The aim is to locate the share of N replaced by C for which the volume per atom of Mn3CuN (Pm-3m) comes to 11.171 Å³ within 0.030 Å³, using PET-OMat-S in UPET. Keep in mind that the available settings are limited to 0, 33.3, 66.7 and 100 %.

A first calculation at 0 % comes out at 10.893 Å³. The first run used the setting at the very end of the range, and its result was too low, so the search continued with the settings on the only side left, beginning with 66.7 %. It gave 11.313 Å³.

A linear estimate from the last two results points to roughly 44 %. Running at 33.3 %, the nearest setting to that, gives 11.164 Å³. This is close enough to the target of 11.171 Å³, and the search ends after three runs.